The task is to identify which of 10 crystals of two elements reaches a Fermi velocity of 5.36 ×10⁵ m/s within 0.30 ×10⁵ m/s. Calculations with PBE in PySCF treat one candidate at a time. All calculations start from structures relaxed beforehand with r2SCAN.

For all candidates, the mean atomic mass is already available, as listed below.

| candidate | mean atomic mass (u) |
|---|---|
| HfRu3 (Cu3Au type) | 120.42 |
| LiAl (Fd-3m) | 16.96 |
| BP (NiAs type) | 20.89 |
| BP (WC type) | 20.89 |
| CdTe (rock salt) | 120.00 |
| HfRh3 (Cu3Au type) | 121.81 |
| SiSn (NiAs type) | 73.40 |
| HfW (CsCl type) | 181.17 |
| SiSn (rock salt) | 73.40 |
| CuRh (Cmmm) | 83.23 |

Within crystals of two elements, earlier results link a higher mean atomic mass to a smaller value of Fermi velocity in most cases. The candidates are chosen accordingly.

The search starts with HfW, whose Fermi velocity comes out as 5.05 ×10⁵ m/s. Because the result is too low, HfRh3 is calculated next. Its mean atomic mass of 121.81 u is lower, and it yields 4.30 ×10⁵ m/s. Against the rule of thumb, the result for HfRh3 lies further from the target. The mean atomic mass alone does not determine the outcome, so the search proceeds. To raise the value, the next candidate is CdTe, with a lower mean atomic mass of 120.00 u. Its result is 5.47 ×10⁵ m/s. This crystal matches the target 5.36 ×10⁵ m/s, so the search stops here after three runs.